BN (wurtzite): share of N replaced by P required for a given mean nearest-neighbour distance

Question: at which share of N replaced by P does the mean nearest-neighbour distance of BN (wurtzite) reach 1.96 Å, within 0.02 Å? Answered by calculations with SevenNet-l3i5 in SevenNet. Restriction: the setting is limited to 0, 50, 75 and 100 %.

First result, at 0 %, is 1.57 Å. Since the first run already sat at an end of the range and came out too low, every remaining candidate lies on one side of it. Next: 75 %. Result: 1.76 Å. The last step went the right way but not far enough, so 100 %, further on, is next. It gives 1.96 Å. The target is 1.96 Å, and this result is within the tolerance. Total: three runs.

The following table gives every run above, in chronological order.

<table>
<tr><th>share replaced (%)</th><th>mean nearest-neighbour distance (Å)</th></tr>
<tr><td>0</td><td>1.57</td></tr>
<tr><td>75</td><td>1.76</td></tr>
<tr><td>100</td><td>1.96</td></tr>
</table>